Which of 11 crystals that contain zinc has a formation energy of -0.489 eV/atom, to within 0.070 eV/atom? We calculate the formation energy for one candidate at a time, using MACE-MPA-0 in MACE.

The table below lists, for each candidate, the mean nearest-neighbour distance obtained in earlier calculations.

| candidate | structure | mean nearest-neighbour distance (Å) |
|---|---|---|
| MgZn4CdTe6 | C2 | 2.71 |
| Cu2ZnSnSe4 | I-4 | 2.47 |
| ZnBeTeSe | P1 | 2.39 |
| MgZnHg2Se4 | Pmm2 | 2.61 |
| EuZnCdP2 | P3m1 | 2.64 |
| ZnCuSn2O6 | R3 | 2.07 |
| HfTiZn2O6 | C2/m | 1.96 |
| Mg3Zn4O7 | Cm | 1.99 |
| Hf2ZnSi | P4/mmm | 2.84 |
| Zn3CdSe4 | P-43m | 2.52 |
| Zn3GaAu3Sb | R3m | 2.68 |

To guide the choice, we use what earlier results for crystals that contain zinc show, namely that a larger mean nearest-neighbour distance usually comes with a higher formation energy.

Beginning with EuZnCdP2, we find -0.657 eV/atom. That falls short, so we pick a candidate with a larger mean nearest-neighbour distance, namely MgZn4CdTe6 (2.71 Å), which yields -0.555 eV/atom. The result meets the condition, so this is the crystal sought, found after two runs.